To find the strain along [001] under uniaxial stress at which the minimum direct gap of HfTiO4 (Pc) comes to 3.968 eV (within 0.004 eV), I did a series of LAK calculations with VASP 6.6.1. For the geometries, I used structures relaxed with r2SCAN. Only -1.5, -0.75, 0, +0.75 and +1.5 % are available as settings for these runs.

At 0 %, the first result was 4.002 eV.

Since the value was too high and a single run gives no direction, I tried +1.5 % next and got 3.934 eV.

From a linear estimate through the last two runs, the target should be at about +0.75 %. At +0.75 %, the nearest available setting, the result was 3.969 eV.

Since that falls inside the tolerance, no further runs were needed. In total it took three runs.